For Li9Sn4 (P6_3/mmc), the aim is a volume per atom of 19.19 Å³, within 0.05 Å³, by adjusting the biaxial strain in the (0001) plane. Each run is calculated with PBE in GPAW 26.7.0. No settings other than -0.8, 0, +0.8 and +1.6 % were accessible to the calculations.

At +0.8 %, the first run yields 19.52 Å³.
The result is too high, and because stretching a crystal usually gives it more volume, the search moves to 0 %, where the value is 19.22 Å³.
The search thus ends after two runs, the target of 19.19 Å³ being met within the tolerance.